### Searching over the strain along [111] under uniaxial stress for a wanted mean nearest-neighbour distance of AlRh (CsCl type)

Here we search for the strain along [111] under uniaxial stress that gives AlRh (CsCl type) a mean nearest-neighbour distance of 2.587 Å, to within 0.002 Å. The calculations are done with WC, using SIESTA. We cannot choose any setting we like here. The only ones we can run are -1.5, -1, -0.5 and 0 %.

To start, we run the calculation at -0.5 %. It gives 2.573 Å. Let us use what we know from physics. The current value is too low, and stretching a crystal usually moves its atoms apart. That points us toward 0 %, and the calculation gives 2.586 Å. This is close enough to the target of 2.587 Å, so the search ends after two runs.